# Biaxial strain in the (0001) plane as a control of the strain normal to the plane in TiSnS4 (P-3m1)

Using SevenNet-0+D3(BJ) in SevenNet 0.13.0, we search for the biaxial strain in the (0001) plane at which TiSnS4 (P-3m1) has a strain normal to the plane of −1.097 %, to within 0.100 %. Calculations are available only at -1.6, -0.8, +0.8 and +1.6 %.

The first run, at +0.8 %, gives −0.590 %. The value so far is too high. Since a crystal that is stretched in a plane usually gets thinner across it, the next run used +1.6 %, which gave −1.144 %. The result meets the target of −1.097 % within the tolerance, ending the search after two runs.